### Tuning the volume per atom of Pd2Si (Pnnm) by pressure

For Pd2Si (Pnnm), the aim is a volume per atom of 14.423 Å³ within 0.090 Å³, reached by varying the pressure. The runs use r2SCAN in VASP 6.6.1. Runs can be carried out at 0, 5, 10 and 15 GPa, and at no other setting.

The search begins at 0 GPa, where the result is 14.988 Å³. It is known that pressure lowers the volume per atom. As the result so far is too high, the search moves to 10 GPa, where the value is 14.057 Å³.

A linear estimate from the last two results places the target near 6.1 GPa. The closest setting available, 5 GPa, yields 14.470 Å³. This satisfies the tolerance, which concludes the search.